This section follows a search for the biaxial strain in the (10-10) plane that brings the band gap of ZnAlAsS (R3m) to 2.129 eV, with a tolerance of 0.020 eV, based on HSEsol runs in VASP. The crystal structures used here had been relaxed beforehand with r2SCAN. Runs are available at 0, +1, +2 and +3 % and at no other settings, which means the setting in question can only be one of these.

At +2 %, the first value obtained is 1.860 eV. This is too low, and since one run alone does not show which way to go, a second run is made at +3 %, giving 1.716 eV.

From a straight line through the last two runs, the target should be reached at about +0.1 %. The next run is therefore made at 0 %, the nearest setting available, and gives 2.137 eV. Since the value is within the tolerance, the search ends at this run, having used three runs in total.